Which of the crystals that contain tin comes closest to the wanted band gap

The question here is which of 10 crystals that contain tin has a band gap of 2.489 eV, within 0.200 eV, where the band gap is calculated with HSE06 in the unnamed code one candidate at a time. Before these calculations, all structures were relaxed with PBEsol.

Each candidate's mean atomic mass is known in advance, as shown in the following table.

```
candidate,mean atomic mass (u)
SrTi2SnO6 (P4/mmm),40
SrSc2SnO6 (R32),39
Au5Sn (C2),184
AlFe2Sn (Heusler),64
Cu2AuSn (P3m1),111
Sn4S5 (I4/m),71
ZrSn3C4 (P-43m),62
FeRu5Sn6 (C2/m),106
HfSnO4 (Cmmm),60
Si2SnO6 (C2),30
```

Since earlier results for crystals that contain tin show that those with a higher mean atomic mass mostly have a smaller band gap, we let the mean atomic mass guide which candidate comes next. A first calculation for SrSc2SnO6 gives a band gap of 2.820 eV. That is too high, so a crystal with a higher mean atomic mass is next: SrTi2SnO6, whose mean atomic mass is 40 u. It gives 2.538 eV. This crystal meets the tolerance, and the search closes after two runs.